Screening gallium-doped crystals for a set substitution energy

The task is to find, among 10 gallium-doped crystals, a crystal with a substitution energy of 0.739 eV give or take 0.100 eV. We work through the candidates one by one, using PBEsol in VASP. From earlier calculations, we already know the distance to the site's neighbours of each candidate. The table below lists these values.

```json
[
  {"candidate": "BeO", "crystal structure": "P4_2/mnm", "defect": "Ga-doped, cell of 32 atoms", "mean distance to neighbours (Å)": 1.9686},
  {"candidate": "CdZnS2", "crystal structure": "P-4m2", "defect": "Ga-doped, cell of 32 atoms", "mean distance to neighbours (Å)": 2.3476},
  {"candidate": "Al3S4", "crystal structure": "Fd-3m", "defect": "Ga-doped, cell of 28 atoms", "mean distance to neighbours (Å)": 2.5552},
  {"candidate": "In2AsP", "crystal structure": "R3m", "defect": "Ga-doped, cell of 28 atoms", "mean distance to neighbours (Å)": 2.4384},
  {"candidate": "Zn3Hg3SeS5", "crystal structure": "P3m1", "defect": "Ga-doped, cell of 36 atoms", "mean distance to neighbours (Å)": 2.4241},
  {"candidate": "SrYPb6", "crystal structure": "Fm-3m", "defect": "Ga-doped, cell of 32 atoms", "mean distance to neighbours (Å)": 3.3742},
  {"candidate": "Si5GeSn2", "crystal structure": "Cmm2", "defect": "Ga-doped, cell of 32 atoms", "mean distance to neighbours (Å)": 2.4962},
  {"candidate": "NaZnSb", "crystal structure": "P4/nmm", "defect": "Ga-doped, cell of 24 atoms", "mean distance to neighbours (Å)": 2.7671},
  {"candidate": "HfSiO4", "crystal structure": "Cmmm", "defect": "Ga-doped, cell of 24 atoms", "mean distance to neighbours (Å)": 2.0348},
  {"candidate": "SiGe", "crystal structure": "I-4m2", "defect": "Ga-doped, cell of 30 atoms", "mean distance to neighbours (Å)": 2.4145}
]
```

Earlier results show that, for gallium-doped crystals, the substitution energy is mostly lower where the distance to the site's neighbours is larger. This is the rule we use to pick candidates.

Starting with Ga-doped Si5GeSn2, we find a substitution energy of 0.042 eV. The value lies below the target, so we turn to Ga-doped CdZnS2, whose distance to the site's neighbours of 2.3476 Å is smaller. It comes out at 0.924 eV. A linear estimate from the last two results suggests a distance to the site's neighbours of roughly 2.3788 Å. Ga-doped SiGe, with 2.4145 Å, is the nearest candidate left, and its result is 0.388 eV. At this point the search has run out of candidates. Based on what we have computed and on the rule we followed, a crystal with a distance to the site's neighbours between 2.3476 Å and 2.4145 Å is what we need, yet no untried candidate has one. Of everything computed in three runs, Ga-doped CdZnS2 came closest with 0.924 eV.